**Locating the share of In replaced by Al at which In2AsP (Cm) attains a given density**

The aim of this series is to determine at which share of In replaced by Al the density of In2AsP (Cm) reaches 4.6 g/cm³, within 0.1 g/cm³. Calculations with PBE in VASP 6.6.1 are used to answer this. The runs are restricted to 0, 25, 62.5, 75 and 100 %, and no other settings are available.

The initial run was made at 100 % and produced 3.0 g/cm³. The starting setting was the most extreme one available. Its value fell short of the target. Settings on the far side do not exist, so the search moved the other way. With 62.5 %, the value is 3.9 g/cm³.

A straight line through the last two runs reaches the target at about 33 %. The nearest available setting is 25 %, which gave 4.6 g/cm³. The search is therefore complete, having required three runs in total.